The question was what share of Co replaced by Ni brings the lattice parameter a of CoPd (R-3m) to 2.649 Å, give or take 0.001 Å. I searched for the answer with PBEsol in VASP. I can't choose the setting freely. The runs can be done at 0, 25, 50, 75 and 100 % and at no other values.

Starting at 75 %, I got a value of 2.651 Å.

The value was above the target. Since a single run doesn't show the direction, I made a second one at 25 %, which gave 2.645 Å.

From a linear estimate based on the last two results, the target should lie near 58 %. I ran the closest available setting, 50 %, and got 2.646 Å.

I ended without a setting that works. 50 % and 75 % are adjacent settings whose results bracket 2.649 Å, yet both miss the tolerance. 75 % comes closest at 2.651 Å, and interpolating linearly puts the target near 65 %.

Below are all the runs I just described, in the order I made them.

```
share replaced (%)	a (Å)
75	2.651
25	2.645
50	2.646
```